**Search over biaxial strain in the (001) plane for a given maximum atomic orbital moment of AlCo3 (Cu3Au type)**

The question addressed here is which biaxial strain in the (001) plane gives AlCo3 (Cu3Au type) a maximum atomic orbital moment of 0.081 μB, to within 0.002 μB. Runs are carried out with PBEsol+SOC in VASP 6.6.1. Prior to these calculations, all structures had been relaxed using PBEsol. Runs may be carried out at -1.5, 0, +1.5 and +3 %, and at no other settings.

The first run, at 0 %, gives 0.096 μB. The value is too high. With only one point there is no indication of direction, so a second run follows at +3 %, giving 0.113 μB.

Fitting a straight line to the last two results puts the target at roughly -2.6 %. The closest setting that can be used is -1.5 %, and it gives 0.081 μB. The target is reached to within tolerance, and the search ends.